Calculations with r2SCAN, done in VASP, are used to find the strain along [100] under uniaxial stress at which the transverse strain of ZrTi2NbSi8 (Pm) comes to -0.31 %, within a tolerance of 0.06 %. For reference, the available settings are -2, -1, +1 and +2 %, and no others.

We begin at -1 %, which gives 0.29 %.

A value that is too high calls for a change of setting, and a crystal that is stretched in one direction usually shrinks across it. The next choice is +1 %, with a result of -0.28 %. This falls within the tolerance, so the search is complete.